## Finding the thickness of a film with (11-20) faces that sets the work function of HfMoCN (P3m1)

Goal: find the thickness of a film with (11-20) faces that gives HfMoCN (P3m1) a work function of 4.061 eV, to within 0.004 eV. Each run is a PBEsol calculation in VASP. The search is limited to 4.5, 5.9, 7.4 and 8.9 Å. Runs at other settings are not possible.

Starting at 4.5 Å yields 3.864 eV. After a first run at the end of the range that came out too low, only one direction is left. 5.9 Å gives 3.969 eV. The change was in the right direction but too small. A run further on, at 8.9 Å, gives 4.067 eV. The results at 5.9 Å and 8.9 Å bracket the target. The run at 7.4 Å, in between, gives 4.058 eV. The result meets the tolerance. We stop here.